Calculations with optB88-vdW in SIESTA are used to find at which strain along [001] under uniaxial stress the band gap of TiO2 (Pbcn) comes to 2.521 eV, within 0.009 eV. Runs could be performed at -0.8, 0, +0.8 and +1.6 % and at no other settings.

Starting at 0 %, the value obtained is 2.580 eV.

Too high as it stands, the result leaves the direction open, so the next run is placed at -0.8 %. It gives 2.616 eV.

The last two runs, joined by a straight line, point to about +1.31 %. The closest available setting, +1.6 %, gives 2.496 eV.

Drawing a straight line through the last two results puts the target near +1.10 %, so the next run is at +0.8 %, the closest setting available. It gives 2.539 eV.

In the end, none of the available settings is suitable. The target of 2.521 eV sits between the results of +0.8 % and +1.6 %, neither of which is close enough. The best available is +0.8 %, at 2.539 eV, while linear interpolation points to about +1.13 %.